### Locating the pressure at which NaCuB2Te4 (I422) reaches a target lattice parameter c

We search for the pressure at which the lattice parameter c of NaCuB2Te4 (I422) reaches 5.82 Å within 0.01 Å, using PBEsol calculations in VASP 6.6.1. The available settings are limited to 0, 2, 4 and 8 GPa.

We start at 0 GPa and obtain 5.99 Å. We know that pressure usually shortens the lattice parameters. As the present value is too high, the search continues with 4 GPa and obtains 5.89 Å.

From a straight line through the two most recent runs, the target lies at roughly 6.8 GPa. At 8 GPa, the closest available setting, we find 5.81 Å. The result meets the target of 5.82 Å within the tolerance, so the search stops after three runs.